Searching crystals that contain cadmium for a chosen minimum direct gap

The goal is a minimum direct gap of 2.600 eV, with a tolerance of 0.100 eV, among 11 crystals that contain cadmium. We work through them one by one with PBE+U calculations in Quantum ESPRESSO 7.5. The structures weren't relaxed again. They had been relaxed with PBEsol before.

For each candidate the mean atomic mass is already available, as listed below.

| candidate | structure | mean atomic mass (u) |
|---|---|---|
| MgZnCd2O4 | P3m1 | 47.31 |
| Mg4ZnCdO6 | P-3m1 | 30.92 |
| CdTiO3 | Imma | 41.65 |
| CdTiO3 | R3c | 41.65 |
| CdTiO3 | Pnma | 41.65 |
| MgAl4CdO8 | F-43m | 26.62 |
| Cd2SeSO8 | Amm2 | 38.65 |
| ZnCdHgS3 | P3m1 | 79.09 |
| CdTiO3 | R-3 | 41.65 |
| Zn2Cd2SeS3 | P3m1 | 66.34 |
| Mg4CdSnO6 | P-3m1 | 35.36 |

For crystals that contain cadmium, the mean atomic mass and the minimum direct gap have mostly moved in opposite directions in earlier results: a higher mean atomic mass, a smaller minimum direct gap. That tells us where to look next.

First we calculate CdTiO3 (Imma). The result is 2.332 eV. We're under the target, so the next candidate should have a lower mean atomic mass. Cd2SeSO8 has 38.65 u, and it comes out at 2.577 eV. This is close enough to the target of 2.600 eV, so the search can stop with this crystal.